### Search among crystals that contain antimony for a specified volume per atom

For a set of 9 crystals that contain antimony, a candidate with a volume per atom of 28.644 Å³, within 0.500 Å³, was sought. The calculations were performed with UPET 0.3.1 and PET-OMat-S, one candidate at a time. For each candidate, the mean atomic mass is already known and is given in the table below.

| candidate | structure | mean atomic mass (u) |
|---|---|---|
| Al3GaSbAs3 | Ima2 | 62 |
| Li6SbPTe8 | Amm2 | 76 |
| In4Sb2AsP | R3m | 101 |
| In6SbAs4P | Cm | 95 |
| In5SbAs3P | R3m | 95 |
| VGe2SbO6 | Amm2 | 41 |
| AlIn3SbN3 | Pmm2 | 67 |
| In4Sb2AsP | P-42m | 101 |
| CoSnSb2 | R3m | 105 |

Among crystals that contain antimony, a higher mean atomic mass has been found in earlier results to go mostly with a larger volume per atom, and the selection was guided accordingly.

The calculation for In6SbAs4P, chosen as the first candidate, yielded 30.176 Å³. A crystal with a lower mean atomic mass was required, since the result was too high. For Li6SbPTe8, with 76 u, the calculation yielded 28.148 Å³. This crystal is therefore the one that was sought, and the search was ended.